Identifying a crystal with a target volume per atom among crystals that contain aluminium

We sought, among 10 crystals that contain aluminium, a crystal with a volume per atom of 26.1 Å³ to within 0.6 Å³. Candidates were calculated one after another with PBEsol using VASP.

For all candidates, the mean atomic mass is known in advance, as listed below.

| candidate | mean atomic mass (u) |
|---|---|
| Sc2AlN3 (Immm) | 26 |
| Al8CuIr2Ru (Cmmm) | 64 |
| Sc3Al2N5 (R-3m) | 26 |
| ZnAlInSe4 (I-4) | 75 |
| ScNbAlGaSb2 (Cm) | 80 |
| La3ScAl2O9 (Cmmm) | 44 |
| Al2Ga3InP6 (P3m1) | 47 |
| Al3NiAg3 (Cm) | 66 |
| AlIn7Sb5N3 (P3m1) | 93 |
| Al2In3As5 (Cm) | 77 |

Earlier results establish a tendency within crystals that contain aluminium: those with a higher mean atomic mass mostly have a larger volume per atom. The candidates were chosen with this in mind. The search started with Sc2AlN3, whose volume per atom comes out as 10.3 Å³. Since the result is too low, ScNbAlGaSb2, whose mean atomic mass is higher at 80 u, was calculated next, giving 19.3 Å³. The value lies below the target. The next candidate, AlIn7Sb5N3, has a higher mean atomic mass of 93 u and gives 26.0 Å³. The result lies within the tolerance, and this crystal is therefore the one sought.